### Search among crystals of space group Pm-3m for a target heat capacity at 300 K

This search goes through 9 crystals of space group Pm-3m to find a heat capacity at 300 K of 24.61 J/(K·mol of atoms) within 0.09 J/(K·mol of atoms). The calculations use PBEsol in VASP 6.6.1, one candidate at a time.

Earlier calculations provide the volume per atom for every candidate. The following table collects these values.

```
candidate	volume per atom (Å³)
BaPb3F8	17.6
K4IBr3	37.5
SrCa3F8	14.0
SrPb3F8	16.8
CaPb3F8	16.1
Zr3HfC4	12.6
Ca3BiN	22.8
Ca3PbF8	14.3
Sr3CaF8	15.3
```

We rely on a trend found in earlier results for crystals of space group Pm-3m. A larger volume per atom there mostly comes with a higher heat capacity at 300 K. This trend informs which candidate to try.

The first candidate is SrCa3F8, with a heat capacity at 300 K of 22.80 J/(K·mol of atoms).

The result is below the target. A larger volume per atom is chosen next: Ca3BiN, with 22.8 Å³, which gives 23.20 J/(K·mol of atoms).

Too low a result calls for a larger volume per atom. The candidate K4IBr3, at 37.5 Å³, gives 26.14 J/(K·mol of atoms).

The search ended without a match after three runs. Based on the results so far and the search rule, the sought crystal should have a volume per atom between 22.8 Å³ and 37.5 Å³. None of the untried candidates falls in this range. The closest result was that of Ca3BiN, with 23.20 J/(K·mol of atoms).